The goal is to find the strain along [110] under uniaxial stress at which the density of SiC (zinc blende) comes to 3.234 g/cm³, give or take 0.005 g/cm³. The tool for this is PBE+D3(BJ), run in CP2K. The calculations could be run only at -2, -1, 0, +1 and +2 %.

A first run at -2 % returns 3.301 g/cm³.

So far the value is too high. Physics tells us that stretching a crystal usually lowers its density. That points the search toward 0 %. The run there gives 3.253 g/cm³.

By a linear estimate, the target lies near +0.8 %. The next run uses the closest setting, +1 %. It returns 3.231 g/cm³.

The value falls within the tolerance. With three runs, the search is complete.